A target formation energy among crystals that contain silver

This search asks which of 11 crystals that contain silver has a formation energy of −0.125 eV/atom, within 0.030 eV/atom. We calculate the formation energy with r2SCAN in VASP 6.6.1, one candidate at a time.

Earlier calculations supply these values of the mean nearest-neighbour distance for the candidates:

```
candidate    structure  mean nearest-neighbour distance (Å)
CuAg3Sb4S8          Pm                                2.433
TaAg3       Cu3Au type                                2.922
Ag3PS4           I-42m                                2.244
AgHgSbS3            Cc                                2.441
MgAg3       Cu3Au type                                2.913
CuAgAu4Sn6          R3                                2.747
Cu4Ag3          I4/mmm                                2.588
AlAgSeS            R3m                                2.317
ZnAg         CsCl type                                2.723
Ag3AsSe4         I-42m                                2.474
Mg2AlAgS4         Ama2                                2.328
```

Among crystals that contain silver, a larger mean nearest-neighbour distance mostly goes with a higher formation energy, according to earlier results. The search uses this to pick candidates. The search begins with CuAg3Sb4S8, which gives −0.269 eV/atom. Too low, so we choose Ag3AsSe4, whose mean nearest-neighbour distance is larger at 2.474 Å. Its result is −0.103 eV/atom. That matches the target of −0.125 eV/atom within the tolerance, and the search ends after two runs.